The search described below seeks the strain along [100] under uniaxial stress at which LaLuTe6 (Amm2) has a transverse strain of -0.40 %, within 0.09 %, with every run done with PBE+D3(BJ) in VASP. Runs are available at -2.4, -1.2, +1.2 and +2.4 % and at no other settings, which means the setting in question can only be one of these.

A first calculation at -1.2 % yields 0.44 %. It is known that a crystal that is stretched in one direction usually shrinks across it. With the current value too high, this pointed the search toward +1.2 %, and the run there gave -0.45 %. That is close enough to -0.40 % to fall within the tolerance, and no further runs were needed.